# Tuning the mean nearest-neighbour distance of KNbO3 (R3m) by biaxial strain in the (11-20) plane

The question here is at which biaxial strain in the (11-20) plane the mean nearest-neighbour distance of KNbO3 (R3m) comes within 0.0030 Å of 2.0806 Å. I answered it with WC calculations in SIESTA. I can only run the calculation at the following settings: -4.5, -3, -1.5 and 0 %.

The first run, at -4.5 %, gives 2.0377 Å. So far the value is too low. Since stretching a crystal usually moves its atoms apart, I moved to -1.5 %, which gives 2.0814 Å. With this result the search is finished, after two runs in total.